The question is this. At what biaxial strain in the (100) plane does the mean nearest-neighbour distance of Si5SnC6 (C2) reach 1.9174 Å, within 0.0010 Å? We answer it with r2SCAN calculations in VASP 6.6.1. The available settings are 0, +0.8, +1.6 and +2.4 %. No others can be run.

To begin, we take 0 %. This yields 1.9037 Å. So far the value is too low. Since stretching a crystal usually moves its atoms apart, the search moves to +0.8 %. The result is 1.9096 Å. A linear estimate from the last two points puts the target near +1.86 %. We run at +1.6 %, the closest setting on offer, and get 1.9150 Å. The value moved towards the target but did not reach it. So we carry on to +2.4 %. It gives 1.9202 Å. We stop here with no setting found. Between the neighbours +1.6 % and +2.4 %, the results straddle 1.9174 Å. Neither is within the tolerance. +1.6 % is nearest, giving 1.9150 Å. A straight line through both results hits the target at around +1.97 %.

The runs above are summarised in the table that follows, in the order in which they were made.

| strain (%) | mean nearest-neighbour distance (Å) |
|---|---|
| 0 | 1.9037 |
| 0.8 | 1.9096 |
| 1.6 | 1.9150 |
| 2.4 | 1.9202 |